We want the pressure at which the density of ScPb2BiO6 (P4/mmm) reaches 8.702 g/cm³, within 0.020 g/cm³. CHGNet 0.3.0 calculations in the chgnet package answer this. Only a fixed set of settings is available: 0, 1.5, 3 and 6 GPa.

We begin with 0 GPa. This gives 8.522 g/cm³.

Physics points the way here: pressure raises the density. With the value too low, we pick 1.5 GPa. The result is 8.619 g/cm³.

Fit a straight line to the last two points. It predicts the target at about 2.8 GPa. At 3 GPa, the nearest setting, we obtain 8.706 g/cm³.

The result is within the tolerance, so no further run is needed.